The problem is to find which of 10 crystals of space group Cm has an effective hole mass of 0.140 mₑ, within 0.020 mₑ. The effective hole mass is calculated with r2SCAN in VASP 6.6.1, for one candidate at a time. The table below lists the minimum direct gap of the candidates, as obtained in earlier calculations.

```json
[
  {"candidate": "GaSb4As5", "minimum direct gap (eV)": 1.01},
  {"candidate": "Al2In2BP5", "minimum direct gap (eV)": 1.15},
  {"candidate": "Si7SnC8", "minimum direct gap (eV)": 2.03},
  {"candidate": "Cd7Te5SeS", "minimum direct gap (eV)": 0.93},
  {"candidate": "Ge2Bi2Te4S", "minimum direct gap (eV)": 0.68},
  {"candidate": "Cd4Te2SeS", "minimum direct gap (eV)": 0.90},
  {"candidate": "Cd2Pb3Te3Se2", "minimum direct gap (eV)": 1.46},
  {"candidate": "Al2GaInSb4", "minimum direct gap (eV)": 0.74},
  {"candidate": "Cd5Se2S3", "minimum direct gap (eV)": 1.25},
  {"candidate": "Ge3Sn2Te4Se", "minimum direct gap (eV)": 0.32}
]
```

Among crystals of space group Cm, a larger minimum direct gap has mostly gone together with a larger effective hole mass in earlier results. We use this tendency to choose among the candidates.

For Ge2Bi2Te4S, the first candidate, the effective hole mass is found to be 0.336 mₑ.

As the result is too high, we proceed to Ge3Sn2Te4Se, whose minimum direct gap of 0.32 eV is smaller. The calculation gives 0.134 mₑ.

This crystal is therefore the one sought, and the search ends here.